This part looks for the strain along [010] under uniaxial stress that gives HfGe3O8 (Immm) a band gap of 3.326 eV, within 0.010 eV. All runs use HSE06@PBE in GPAW. All calculations start from structures relaxed with PBEsol. The settings we can compute are limited to -1.5, -0.75, 0, +0.75 and +1.5 %.

At -0.75 %, the first run gives 3.428 eV. The value is too high. With a single run we cannot yet tell the direction, so the next run is at 0 %, which gives 3.377 eV. Following a straight line through the last two runs, the target falls at about +0.75 %. So the next run is at +0.75 %, the nearest available setting, giving 3.327 eV. This is close enough to the target of 3.326 eV, and the search ends after three runs.